This search covers 10 crystals that contain sulfur. The goal is a Debye temperature of 172.7 K within 4.0 K, and we calculate candidates one at a time using PET-OMat-S in UPET.

We already have the volume per atom for all candidates from earlier calculations. Here they are:

| candidate | volume per atom (Å³) |
|---|---|
| MgCuS2 (P-4m2) | 20.387 |
| ZnCd3SeS3 (P3m1) | 25.537 |
| GeSnS2 (P4/mmm) | 22.672 |
| Zn4Hg2SeS5 (P3m1) | 22.854 |
| NaFeP2S7 (C2) | 24.615 |
| CoCu2SnS4 (C2) | 19.761 |
| Zn2InCuS4 (I-42m) | 20.939 |
| Mn2TeS (P3m1) | 26.642 |
| ZnIn3Se3S (Pm-3m) | 23.612 |
| MgZn2HgS4 (P3m1) | 22.547 |

For crystals that contain sulfur, earlier calculations suggest that the volume per atom and the Debye temperature tend to move in opposite directions: a larger volume per atom mostly means a lower Debye temperature. That guides which candidate to try.

We start with Zn2InCuS4, which gives a Debye temperature of 317.0 K. The result is too high, so the next volume per atom should be larger. Mn2TeS has 26.642 Å³. It gives 171.6 K. This is the crystal we were looking for, so the search stops here.